TiSiC2 (P3m1): finding the right biaxial strain in the (0001) plane for a target minimum direct gap

At which biaxial strain in the (0001) plane does the minimum direct gap of TiSiC2 (P3m1) come to 1.72 eV, give or take 0.01 eV? We answer this with HSE06 runs in VASP. Structures come from an earlier relaxation with PBE. The available settings are limited to -2.4, -1.2, 0, +1.2 and +2.4 %, and the answer must be sought among these.

We started at 0 % and got 1.69 eV.

That falls short, but one run isn't enough to pick a direction. At −2.4 % we get 1.46 eV.

Wrong way. A run at +2.4 %, on the opposite side, gives 1.77 eV.

A straight line through the last two runs hits the target at about +1.6 %. The nearest available setting is +1.2 %, which gives 1.72 eV.

Close enough to 1.72 eV, so we're done.

Below is the full list of runs described above, kept in run order.

| strain (%) | minimum direct gap (eV) |
|---|---|
| 0 | 1.69 |
| −2.4 | 1.46 |
| 2.4 | 1.77 |
| 1.2 | 1.72 |